Our question is simple to state: what share of Zr replaced by Hf brings the formation energy of Zr3O (R-3c) to -1.469 eV/atom, to within 0.004 eV/atom? Calculations with r2SCAN in GPAW will tell us. Runs are available at 0, 33.3, 50, 83.3 and 100 % and at no other settings.

Our starting point is 0 %, which gives -1.540 eV/atom. The value from the first run, made at the end of the range, is too low. The remaining settings all lie on one side, so 50 % comes next. It yields -1.503 eV/atom.

From a linear estimate through the last two runs we get about 96 %, so we run at the nearest available setting, 100 %. It gives -1.469 eV/atom. That result is close enough to -1.469 eV/atom, and we can stop.

The table below lists every run described above, in the order in which it was made.

| share replaced (%) | formation energy (eV/atom) |
|---|---|
| 0 | -1.540 |
| 50 | -1.503 |
| 100 | -1.469 |